# Matching a required product of resistivity and mean free path within crystals of two elements

Target: product of resistivity and mean free path of 11.1 ×10⁻¹⁶ Ω m² (tolerance 0.3 ×10⁻¹⁶ Ω m²). Candidates: 10 crystals of two elements. Method: LDA, VASP 6.6.1, one candidate per run. Structure relaxation was carried out with PBEsol prior to the calculations reported here. The table lists the Fermi velocity of every candidate, taken from earlier calculations.

<table>
<tr><th>candidate</th><th>structure</th><th>mean Fermi velocity (×10⁵ m/s)</th></tr>
<tr><td>Cu2Ag</td><td>Immm</td><td>10.8</td></tr>
<tr><td>CuMo</td><td>P4/mmm</td><td>5.8</td></tr>
<tr><td>Cu2Ru</td><td>Immm</td><td>3.7</td></tr>
<tr><td>MoP</td><td>WC type</td><td>6.3</td></tr>
<tr><td>CuRu</td><td>WC type</td><td>3.7</td></tr>
<tr><td>TaB2</td><td>P6/mmm</td><td>9.1</td></tr>
<tr><td>CuAu</td><td>P4/mmm</td><td>10.9</td></tr>
<tr><td>TiRu</td><td>CsCl type</td><td>7.3</td></tr>
<tr><td>CuIr</td><td>P4/mmm</td><td>3.5</td></tr>
<tr><td>RuMo</td><td>WC type</td><td>5.2</td></tr>
</table>

Earlier results for crystals of two elements show that those with a higher Fermi velocity mostly have a larger product of resistivity and mean free path. This guides the choice of candidates.

The search starts with TiRu, which gives 13.8 ×10⁻¹⁶ Ω m². Above target. A candidate with a lower Fermi velocity is taken: RuMo, Fermi velocity = 5.2 ×10⁵ m/s, giving 5.8 ×10⁻¹⁶ Ω m². Fitting a straight line to the last two points gives a Fermi velocity of about 6.6 ×10⁵ m/s. MoP, at 6.3 ×10⁵ m/s, is the nearest match left. It yields 11.0 ×10⁻¹⁶ Ω m². The crystal sought has been found, after three runs.